We want to find the biaxial strain in the (001) plane at which the volume per atom of ScAl3 (Cu3Au type) comes to 17.108 Å³, to within 0.040 Å³, using PBE calculations in VASP. The calculations can be done at -1.5, -0.75, 0, +0.75 and +1.5 % and at no other settings.

The first run, at +1.5 %, gives 17.704 Å³. Our current value was too high. Physics helps here: stretching a crystal usually gives it more volume. That fixes the side of the next setting, 0 %, and the run there gave 17.313 Å³.

A linear estimate from the two most recent runs gives about −0.79 %. The nearest available setting is −0.75 %, which yields 17.115 Å³. This lies close enough to the target value of 17.108 Å³, so no further runs are needed.